**NiPtSiGe (Pm): setting the volume per atom through the choice of pressure**

I searched for the pressure that gives NiPtSiGe (Pm) a volume per atom of 13.7 Å³, accepting a deviation of 0.1 Å³. All runs used optB88-vdW with VASP. It should be said that the calculations are restricted to 0, 5, 10 and 15 GPa.

At 0 GPa, the calculation gives 14.8 Å³. Because pressure lowers the volume per atom, and the current value is too high, the appropriate next step is 5 GPa. The run there gives 14.3 Å³. A straight line through the last two runs reaches the target at about 11.0 GPa. The nearest available setting is 10 GPa, which gave 14.0 Å³. Drawing a straight line through the two most recent points puts the target near 15.0 GPa, so the next run is at 15 GPa, the closest setting available, and it yields 13.6 Å³. This lies within the tolerance, so the search ends here.